**Progress on screening crystals that contain aluminium by band gap**

The task is to pick out, from 8 crystals that contain aluminium, one with a band gap of 5.956 eV within 0.100 eV. The candidates are calculated singly with revPBE in ABINIT 10.8.3. All geometries come from an earlier relaxation with PBEsol.

For guidance we have the mean atomic mass of all candidates, as follows:

```json
[
  {"candidate": "AlInS3", "structure": "R3c", "mean atomic mass (u)": 47.6},
  {"candidate": "TiNbAlC", "structure": "P-6m2", "mean atomic mass (u)": 44.9},
  {"candidate": "Al2CdS4", "structure": "spinel", "mean atomic mass (u)": 42.1},
  {"candidate": "Al3Mo", "structure": "I4/mmm", "mean atomic mass (u)": 44.2},
  {"candidate": "Al5SbAs4", "structure": "I-4m2", "mean atomic mass (u)": 55.6},
  {"candidate": "AlGaInN3", "structure": "P3m1", "mean atomic mass (u)": 42.3},
  {"candidate": "AlHgO2", "structure": "R-3m", "mean atomic mass (u)": 64.9},
  {"candidate": "Al2SiO5", "structure": "C2/c", "mean atomic mass (u)": 20.3}
]
```

We lean on earlier results for crystals that contain aluminium, in which a higher mean atomic mass mostly goes together with a smaller band gap.

Our first calculation, for Al3Mo, gives 0.000 eV. Too low. Going to a lower mean atomic mass, we tried Al2SiO5 (20.3 u) and got 5.903 eV. This is the one we were looking for, found after two runs.